Tuning the density of HfO2 (fluorite) by pressure

I want the pressure at which the density of HfO2 (fluorite) reaches 11.69 g/cm³, within 0.06 g/cm³. I calculate it with PBE in the unnamed code. The available settings are -2, -1, 0, 0.9, 4.5, 9, 15, 22.5 and 30 GPa, and nothing in between.

The first run, at 0 GPa, gives 10.55 g/cm³. Current result: too low. Because pressure raises the density, the next setting is 9 GPa. It gives 10.92 g/cm³. A linear estimate gives about 27.73 GPa. I take 30 GPa, the nearest setting, and get 11.65 g/cm³. This is close enough to 11.69 g/cm³. The search ends after three runs.

The table lists every run so far, in the order of execution.

```
pressure (GPa)  density (g/cm³)
0                         10.55
9                         10.92
30                        11.65
```